Selecting a crystal from crystals that contain silver by its bulk modulus

In this protocol the bulk modulus of 15 crystals that contain silver is calculated one crystal after the other with PBEsol in Quantum ESPRESSO until one of them reaches 146.87 GPa within 5.00 GPa. Earlier calculations provide the formation energy for every candidate, and these values are collected in the table below.

| candidate | formation energy (eV/atom) |
|---|---|
| LiInAgPd (F-43m) | -0.4076 |
| RbAg3Br4 (Pm-3m) | -0.6078 |
| Na3AgO (Pm-3m) | -0.6174 |
| ZrAg (P4/nmm) | -0.1553 |
| Ag2WO4 (spinel) | -1.1968 |
| Al3Ag (Cu3Au type) | 0.0189 |
| NbAg3S4 (P-43m) | -0.4823 |
| MgCd3Ag4 (Im-3m) | -0.1285 |
| GaInAg2O4 (P2/m) | -1.1746 |
| Ag3Rh (Cu3Au type) | 0.2358 |
| Ag3Sn (Cu3Au type) | -0.0301 |
| Mg4TlAg3 (Im-3m) | -0.1790 |
| Y2AgAu (Heusler) | -0.6115 |
| LiAgPtSn (F-43m) | -0.4402 |
| AgMo3 (P4/mmm) | 0.4203 |

Since earlier results for crystals that contain silver show a higher bulk modulus mostly accompanying a higher formation energy, this relation serves as a guide in the search.

We begin with Y2AgAu, and the calculation gives 86.35 GPa. Since the result lies below the target, we turn to a crystal with a higher formation energy, namely Ag3Sn at -0.0301 eV/atom. It gives 105.67 GPa. The result is below the target, so we continue with AgMo3, a candidate with a higher formation energy (0.4203 eV/atom), and obtain 210.21 GPa. From the last two results on a straight line, the target lies at about 0.1474 eV/atom in formation energy. The run on Ag3Rh (0.2358 eV/atom) gives 150.28 GPa. This crystal thus meets the target within the tolerance, which concludes the search after four runs.